### Finding a crystal with a set formation energy among crystals that contain titanium

This search asks which of 16 crystals that contain titanium has a formation energy of -1.56 eV/atom, within 0.10 eV/atom. We calculate the formation energy with PBEsol in the unnamed plane-wave code, one candidate at a time.

The table below shows the volume per atom of each candidate, as found in earlier calculations.

```
candidate	volume per atom (Å³)
Hf2TiCN2 (P-3m1)	11.0
TiSi (rock salt)	16.0
ZrHfTi2Si4 (P-1)	15.8
Zr3TiO8 (Pmmm)	10.4
TiAlCo2 (P4/mmm)	12.0
Ba3HfTi2O9 (Cmmm)	13.1
SrTi2PbO6 (Pmm2)	12.1
TiAs (NiAs type)	17.1
Ti4GeSn2C (Pm)	18.2
HfTi2NiSi4 (Pm)	14.8
ZrTiSi2Ge2 (F222)	15.8
TiIn2 (P4/mmm)	23.8
ZrTi2NbN4 (P4/mmm)	10.3
Ti2VMoSi4 (Pmm2)	14.1
TiC2O6 (C222)	11.3
Ba2ZrTiO6 (Pmm2)	13.7
```

The search draws on a trend from earlier results: crystals that contain titanium with a larger volume per atom mostly have a higher formation energy. For Ti2VMoSi4, the first candidate, the calculation yields -0.47 eV/atom. The result exceeds the target. We pick Hf2TiCN2, with a smaller volume per atom of 11.0 Å³, and obtain -1.59 eV/atom. The result falls within the tolerance of the target, so this crystal is the one sought, found after two runs.